### Target minimum direct gap among crystals that contain nitrogen

Which of 10 crystals that contain nitrogen has a minimum direct gap of 0.44 eV, within 0.10 eV? Minimum direct gap is calculated for one candidate at a time with GAM in VASP. The table lists the volume per atom of every candidate, taken from earlier calculations.

| candidate | volume per atom (Å³) |
|---|---|
| CuPN2 (I-42d) | 10.044 |
| NaPN2 (I-42d) | 10.983 |
| Mg3PN (Pm-3m) | 14.630 |
| Sc2Al3InN6 (P-3m1) | 10.290 |
| MgSiN2 (I-42d) | 10.684 |
| Y3Sc2InN6 (P-3m1) | 13.597 |
| Sc2Ga3InN6 (P-3m1) | 11.125 |
| AgPN2 (I-42d) | 11.495 |
| Mg3AsN (Pm-3m) | 15.554 |
| BeSiN2 (I-42d) | 8.551 |

Trend used for selection, valid for crystals that contain nitrogen: a larger volume per atom usually goes with a smaller minimum direct gap, according to earlier results.

Candidate 1: Sc2Al3InN6, result 1.88 eV.

Above target. A candidate with a larger volume per atom is taken: Y3Sc2InN6, volume per atom = 13.597 Å³, giving 1.09 eV.

This is too high, so a crystal with a larger volume per atom is next: Mg3PN, with 14.630 Å³. It gives 1.38 eV.

With Mg3PN, the search moved away from the target, showing that volume per atom is not all that counts. Since the value is above the target, Mg3AsN is chosen for its larger volume per atom (15.554 Å³). Result: 0.38 eV.

The result matches 0.44 eV, so this crystal is the one sought. The search ends after four runs.